Selecting from crystals of space group Cm that contain sulfur by shear modulus

The workflow calculates the shear modulus of 8 crystals of space group Cm that contain sulfur, one at a time. It stops when a result lies within 1 GPa of 40 GPa. The calculations use PBE in the unnamed code. Earlier calculations provide the starting data. The table lists the formation energy for each candidate.

| candidate | formation energy (eV/atom) |
|---|---|
| Sn4Se5S3 | −0.35 |
| Zn4Te2SeS | −0.58 |
| Cd3TeSeS | −0.56 |
| ZnBe3Te2SeS | −0.55 |
| Ag4GeCS6 | −0.02 |
| Tl3AsSeS2 | −0.32 |
| Zn3HgTe2SeS | −0.46 |
| Zn3PbTe2SeS | −0.46 |

Earlier results for crystals of space group Cm that contain sulfur show that those with a higher formation energy mostly have a lower shear modulus. This guides the choice of candidates. The first candidate is Ag4GeCS6. Its shear modulus comes out as 7 GPa. Since the value is too low, the next crystal needs a lower formation energy. ZnBe3Te2SeS has a formation energy of −0.55 eV/atom. Its calculated value is 40 GPa. This is the crystal the search was looking for. It was found after two runs.